Which of 14 aluminium-doped crystals has a substitution energy of -0.77 eV, within 0.10 eV? The substitution energy is calculated with HSE06 in the unnamed plane-wave code, one candidate at a time. Previous calculations supply the change in volume per atom for all candidates. They are collected in the following table.

```json
[
  {"candidate": "Pd9Sn2Bi", "crystal structure": "P4/mmm", "defect": "Al-doped, cell of 24 atoms", "change in volume (%)": -1.5},
  {"candidate": "Sb", "crystal structure": "R-3m", "defect": "Al-doped, cell of 32 atoms", "change in volume (%)": -1.0},
  {"candidate": "InCuTe2", "crystal structure": "I-42d", "defect": "Al-doped, cell of 32 atoms", "change in volume (%)": -1.2},
  {"candidate": "In5AgSe4S4", "crystal structure": "P-42m", "defect": "Al-doped, cell of 28 atoms", "change in volume (%)": -1.8},
  {"candidate": "Ba5Ga5Sn", "crystal structure": "P-6m2", "defect": "Al-doped, cell of 44 atoms", "change in volume (%)": 0.2},
  {"candidate": "Zn4BeTe2Se3", "crystal structure": "Imm2", "defect": "Al-doped, cell of 30 atoms", "change in volume (%)": 1.3},
  {"candidate": "Ti4Co7Ge6", "crystal structure": "Im-3m", "defect": "Al-doped, cell of 34 atoms", "change in volume (%)": 0.0},
  {"candidate": "NbN", "crystal structure": "NiAs type", "defect": "Al-doped, cell of 36 atoms", "change in volume (%)": -0.7},
  {"candidate": "MoSi2", "crystal structure": "I4/mmm", "defect": "Al-doped, cell of 27 atoms", "change in volume (%)": 0.6},
  {"candidate": "CdCN2", "crystal structure": "R-3m", "defect": "Al-doped, cell of 32 atoms", "change in volume (%)": -2.9},
  {"candidate": "Ga2Te5", "crystal structure": "I4/m", "defect": "Al-doped, cell of 56 atoms", "change in volume (%)": 0.1},
  {"candidate": "YSi2", "crystal structure": "I4_1/amd", "defect": "Al-doped, cell of 30 atoms", "change in volume (%)": 0.7},
  {"candidate": "InNi", "crystal structure": "CsCl type", "defect": "Al-doped, cell of 32 atoms", "change in volume (%)": -1.2},
  {"candidate": "CaAu2Ge2", "crystal structure": "I4/mmm", "defect": "Al-doped, cell of 25 atoms", "change in volume (%)": -0.1}
]
```

Earlier results for aluminium-doped crystals show that those with a larger change in volume per atom mostly have a higher substitution energy. This guides the choice of the next candidate.

The calculation for Al-doped Ga2Te5, the first candidate, gives -0.36 eV. The value exceeds the target. A crystal with a smaller change in volume per atom is next, Al-doped CaAu2Ge2 with -0.1 %, and it gives -0.42 eV. Too high, so we move to a smaller change in volume per atom. For Al-doped NbN, with -0.7 %, the result is 2.31 eV. The result for Al-doped NbN moved away from the target, against the rule of thumb. So the change in volume per atom is not all that counts, and the search goes on. Since the value was too high, Al-doped CdCN2 was calculated next, as its change in volume per atom of -2.9 % was smaller. The result was -0.73 eV. This crystal is the one sought, and the search ends.